Selecting from films with (10-10) faces by surface energy

The question was which of 10 films with (10-10) faces came to a surface energy of 1.88 J/m², within 0.09 J/m². Candidates were calculated one after the other with PBEsol in GPAW. The mean nearest-neighbour distance of each candidate was already known from earlier calculations:

| candidate | crystal structure | film | mean nearest-neighbour distance (Å) |
|---|---|---|---|
| K2HgAs(10-10) | P6_3/mmc | 9.0 Å | 3.090 |
| Ti2Ga(10-10) | P6_3/mmc | 15.5 Å | 2.599 |
| AlAs(10-10) | wurtzite | 3.5 Å | 2.406 |
| CaCdPb(10-10) | P-62m | 6.7 Å | 3.038 |
| ScInN2(10-10) | R-3m | 5.6 Å | 2.082 |
| LiTlGe(10-10) | P6_3mc | 15.6 Å | 2.742 |
| ZnHgSe2(10-10) | P6_3mc | 10.8 Å | 2.466 |
| In(10-10) | hcp | 5.8 Å | 3.124 |
| NbW2(10-10) | P-3m1 | 7.8 Å | 2.589 |
| Na2Li4InSb(10-10) | R-3m | 6.9 Å | 2.829 |

For films with (10-10) faces, earlier results showed mean nearest-neighbour distance and surface energy moving in opposite directions: where the mean nearest-neighbour distance was larger, the surface energy was mostly lower. The candidates were chosen accordingly.

The search began with LiTlGe(10-10). Result: 0.51 J/m². Too low, so a crystal with a smaller mean nearest-neighbour distance was taken next: AlAs(10-10) (mean nearest-neighbour distance 2.406 Å). It gave 0.62 J/m². The last result was below the target. Next was ScInN2(10-10), chosen for its smaller mean nearest-neighbour distance of 2.082 Å, and it gave 2.60 J/m². The search ended without a match. The results so far and the rule guiding the search indicated that the wanted crystal should have a mean nearest-neighbour distance between 2.082 Å and 2.406 Å, but none of the untried candidates fell in that range. The closest result was that of ScInN2(10-10), at 2.60 J/m².